Which thickness of a film with (10-10) faces gives Mg (hcp) the wanted mean nearest-neighbour distance

For Mg (hcp), the thickness of a film with (10-10) faces is varied until the mean nearest-neighbour distance comes within 0.002 Å of 3.103 Å. All runs use PBEsol in VASP. Only 5.5, 11, 16.5 and 22 Å can be used as settings.

The first calculation is done at 5.5 Å. It gives 3.090 Å. The search began at the end of the range. That first value was too low. So the remaining settings all lie on one side. Next comes 16.5 Å, which gives 3.123 Å. Since the target falls between the values at 5.5 Å and 16.5 Å, the next setting is 11 Å. It gives 3.104 Å. This lies close enough to the target of 3.103 Å. The search stops after three runs.